# Finding the pressure at which Ga5Sb2As2P (R3m) reaches a target density

The task is to find the pressure at which Ga5Sb2As2P (R3m) has a density of 5.627 g/cm³, to within 0.020 g/cm³. Calculations with PET-OMAD-S, performed in UPET, provide the answer. The setup permits calculations at 0, 1.5, 3, 4.5 and 6 GPa, and no other values can be chosen.

The run at 0 GPa serves as a starting point and gives 5.262 g/cm³. The value obtained so far is too low. Since pressure raises the density, the next run uses 3 GPa, which gives 5.512 g/cm³. A linear estimate from the last two runs places the target near 4.4 GPa. We therefore run at 4.5 GPa, the closest setting available, and obtain 5.622 g/cm³. Since this is within the tolerance, the search is complete.